Which strain along the line at right angles to a shortest lattice vector under uniaxial stress gives SnO (single layer) a minimum direct gap of 2.784 eV within 0.004 eV? Runs with LDA in FLEUR MaX-R8.1 answer this. Geometries come from a relaxation with PBEsol. Of all settings, only 0, +1, +2 and +4 % can be used for runs.

At 0 %: 2.807 eV. With the value from the extreme setting too high, the search moves inward to +1 %, which gives 2.783 eV. The search is complete after two runs, as this result lies within tolerance. Interpolation between runs puts exactly 2.784 eV at about +0.96 %.